At what share of B replaced by Al does the lattice parameter a of NbB2 (P6/mmm) reach 3.1487 Å, within 0.0070 Å? Calculations with PET-OMat-S in UPET answer the question. The calculations could be run only at 0, 2.78, 6.25 and 12.5 %.

We start at 6.25 %. The result is 3.1863 Å. So far the value is too high. To learn which way to move, we also run at 12.5 %. That gives 3.2490 Å. Following a straight line through the last two points leads to about 2.5 %. The nearest setting on offer is 2.78 %, and it yields 3.1475 Å. That counts as a match for 3.1487 Å. The search stops after three runs.

The table that follows sums up the runs, from first to last.

| share replaced (%) | a (Å) |
|---|---|
| 6.25 | 3.1863 |
| 12.5 | 3.2490 |
| 2.78 | 3.1475 |